## Among crystals that contain germanium, a crystal with the wanted Debye temperature

Among 9 crystals that contain germanium, the aim is to find a crystal with a Debye temperature of 372.80 K, within 9.00 K. The calculations use PET-OMat-S in UPET and treat one candidate at a time. Earlier calculations give the following volume per atom for each of the candidates.

```
candidate           volume per atom (Å³)
Si7Ge3 (R3m)                       21.29
W2MoSi4Ge2 (Fmm2)                  14.22
MgMn6Ge5Sn (P-6m2)                 14.80
CoPdGe2 (P2_1/c)                   14.84
Ni2Pt2SiGe (P4mm)                  13.41
Li2CuGe (F-43m)                    13.20
Si3Ge5 (P-43m)                     22.39
GeSnC6 (P-42m)                      9.59
W2SiGeO8 (Cmm2)                    10.55
```

Since earlier results for crystals that contain germanium show that those with a larger volume per atom mostly have a lower Debye temperature, the volume per atom of each candidate offered a guide to where its Debye temperature would lie.

1. The first candidate is CoPdGe2, and its Debye temperature comes out as 351.24 K.
2. This is below the target, and W2MoSi4Ge2 is chosen next for its smaller volume per atom of 14.22 Å³. It yields 531.59 K.
3. With the value too high, a candidate with a larger volume per atom follows. MgMn6Ge5Sn, whose volume per atom is 14.80 Å³, gives 412.75 K.

For reference, the volume per atom sought lies in the interval from 14.80 Å³ to 14.84 Å³, as follows from the results so far and the rule used to choose candidates. The untried candidates all lie outside this interval. The search therefore closes without a match, and the closest computed value is 351.24 K, for CoPdGe2.